Search over biaxial strain in the (001) plane for a target strain normal to the plane of Cs2HgO2 (I4/mmm)

Calculations with PBE in VASP 6.6.1 were used to find at which biaxial strain in the (001) plane the strain normal to the plane of Cs2HgO2 (I4/mmm) came to −1.2 %, within 0.1 %. The calculations could be set up only at the following settings: -2, -1, +1 and +2 %.

The starting point was −1 %, where the value came out as 0.7 %. The value so far was too high. Since a crystal that is stretched in a plane usually gets thinner across it, the next run used +2 %, which gave −1.2 %. The result matched the target of −1.2 % within the tolerance, and no further runs were made.